The task is to find the pressure at which the mean nearest-neighbour distance of ZnS (zinc blende) reaches 2.2724 Å, to within 0.0040 Å. Calculations with PBEsol in Quantum ESPRESSO 7.5 are used to answer it. Calculations can only be run at the following settings: 0, 2.5, 5, 7.5 and 10 GPa.

The initial run was made at 7.5 GPa and gave 2.2572 Å. The result stands too low, and pressure usually brings the atoms closer together. On that basis 5 GPa is chosen next and gives 2.2749 Å. That is close enough to the target, and the search stops at this point. An interpolation between the results places an exact 2.2724 Å at about 5.35 GPa.